Which of 15 crystals that contain palladium has a Fermi velocity of 7.1 ×10⁵ m/s, within 0.2 ×10⁵ m/s? The Fermi velocity is calculated for one candidate at a time, with PBE in GPAW. The table below shows the volume per atom for each candidate. The values come from earlier calculations.

\begin{tabular}{lrr}
\hline
candidate & structure & volume per atom (Å³) \\
\hline
PdRu & P4/mmm & 14.455 \\
Co3Pd & P-6m2 & 12.240 \\
MgPd3 & Cu3Au type & 15.614 \\
InCuAuPd & P3m1 & 19.628 \\
FeCoPd2 & Pmm2 & 13.655 \\
PdSb & NiAs type & 21.123 \\
GaPd3 & Cu3Au type & 15.075 \\
LiPd & CsCl type & 13.531 \\
YZnAlPd & F-43m & 18.274 \\
CuAgPdSn & F-43m & 16.771 \\
CoNi2Pd & F-43m & 12.338 \\
Hf2Pd & I4/mmm & 19.633 \\
Li2AlPd & F-43m & 14.307 \\
AgPd & P3m1 & 16.425 \\
MnNi2Pd & I4/mmm & 12.713 \\
\hline
\end{tabular}

We choose candidates using a trend in earlier results for crystals that contain palladium. In these, the Fermi velocity is mostly higher when the volume per atom is larger.

Co3Pd is the first candidate. It gives 2.9 ×10⁵ m/s. This is too low, so the next candidate has a larger volume per atom: CuAgPdSn, with 16.771 Å³. It gives 9.8 ×10⁵ m/s. A straight line through the last two points suggests a volume per atom of about 14.998 Å³. The candidate left that comes nearest is GaPd3, with 15.075 Å³. It gives 3.1 ×10⁵ m/s. The last two results, on a straight line, put the target near 16.088 Å³ in volume per atom. The nearest remaining candidate, AgPd (16.425 Å³), gives 4.2 ×10⁵ m/s. The search is complete, and it found nothing. Following the search rule, the wanted crystal should have a volume per atom from 16.425 Å³ to 16.771 Å³. Not one of the untried candidates lies in this span. Over four runs, the closest value was 9.8 ×10⁵ m/s, for CuAgPdSn.